The task is to find, among 10 crystals of space group P3m1, a crystal whose band gap is 1.589 eV to within 0.100 eV. Each candidate is calculated in turn with PBE+SOC, using GPAW. Before these calculations, all structures were relaxed with a different method, PBEsol. The following table shows the known mean atomic mass of all candidates.

```
candidate	mean atomic mass (u)
NbSiC2	36.3
Y2GaN3	48.3
Al2GaN3	27.6
Al2BN3	17.8
NiAuPdSn	120.2
AlGaAsN	46.4
AlGaPN	35.4
GaInAsP	72.6
AlGa2P3	43.2
GaAlN2	31.2
```

The choice of candidates is guided by earlier results for crystals of space group P3m1, in which a higher mean atomic mass mostly comes with a smaller band gap.

As a first candidate we take GaAlN2, which gives 2.953 eV. Because the value is above the target, we look for a higher mean atomic mass and take Y2GaN3 (48.3 u). Its result is 1.008 eV. A straight line through the last two results puts the target at a mean atomic mass of about 43.2 u. Nearest remaining: AlGa2P3 (43.2 u), which gives 1.568 eV. This is the crystal we wanted, found after three runs.